Finding a chosen effective electron mass among crystals of three elements

Here the question is which of 16 crystals of three elements gives an effective electron mass of 0.257 mₑ. A deviation of 0.060 mₑ is allowed. The effective electron mass is calculated candidate by candidate, using PBE in VASP 6.6.1. Earlier calculations give the band gap of each candidate. The table lists them.

| candidate | structure | band gap (eV) |
|---|---|---|
| In2HgSe4 | I-4 | 0.62 |
| SiPbO4 | I4_1md | 0.40 |
| Ca3Sc2N4 | C2/c | 2.27 |
| LiMnO2 | Pmmn | 1.28 |
| MgZn3O4 | Pmm2 | 1.17 |
| KNaO | half-Heusler | 1.68 |
| K3GaSe3 | P2_1/c | 2.06 |
| LaClO | P4/nmm | 4.10 |
| TlClO4 | F-43m | 4.56 |
| Al5GaSb6 | P3m1 | 0.57 |
| TlPbBr3 | Pnma | 2.72 |
| CaZrO3 | R-3 | 4.79 |
| Li6CdO4 | P4_2/nmc | 2.76 |
| Ga3PO7 | R3m | 3.08 |
| NaYbS2 | R-3m | 2.38 |
| HfSi3O8 | Cmmm | 3.35 |

Among crystals of three elements, a larger band gap mostly goes with a larger effective electron mass. Earlier results show this. We use it to pick the next candidate. First comes NaYbS2. Its result is 0.534 mₑ. That is too high. So the next crystal should have a smaller band gap. The choice is KNaO, with a band gap of 1.68 eV. It gives 0.356 mₑ. Use a straight line through the two latest results. It suggests a band gap of about 1.29 eV. The nearest candidate left is LiMnO2, at 1.28 eV. It gives 1.653 mₑ. This step went the wrong way. LiMnO2 was chosen for its band gap, but the result moved away. The band gap alone does not decide. The search continues. Since the result is too high, the next candidate has a smaller band gap. SiPbO4 (0.40 eV) gives 0.145 mₑ. Draw a straight line through the last two results. It reaches the target near a band gap of 0.47 eV. The closest remaining candidate is Al5GaSb6, with 0.57 eV. Its result is 0.060 mₑ. Against the rule of thumb, Al5GaSb6 moved the result away from the target. The band gap is not the only factor. The search continues. Since the result falls short of the target, MgZn3O4 follows, with a larger band gap of 1.17 eV, and yields 0.202 mₑ. This crystal meets the target of 0.257 mₑ. The search is complete.